Our aim was to locate the strain along [0001] under uniaxial stress at which MgSiO3 (R3c) has a density of 3.95 g/cm³, allowing a deviation of 0.01 g/cm³, and we did this through a series of PBE calculations in ABINIT. Only the settings -3, -1.5, 0, +1.5 and +3 % were available for runs, and no values between them have been computed.

At 0 %, the first calculation returned 3.87 g/cm³. Since stretching a crystal usually lowers its density, and the value found so far was too low, the search shifted to -3 %, where the result was 3.95 g/cm³. The result matches the target of 3.95 g/cm³ within the tolerance, and with two runs made the search was finished.